Here the strain along [1-100] under uniaxial stress is varied until the volume per atom of HfTaVS6 (P3m1) lies within 0.020 Å³ of 18.675 Å³. Every run uses PBE+D3(BJ) and the program VASP. It should be borne in mind that the computations are limited to -2, -1, 0, +1 and +2 %.

At −2 % the calculation gives 18.549 Å³.

As the current value is too low and stretching a crystal usually gives it more volume, the search moves to −1 %. This gives 18.671 Å³. This is within the tolerance, so the search stops here.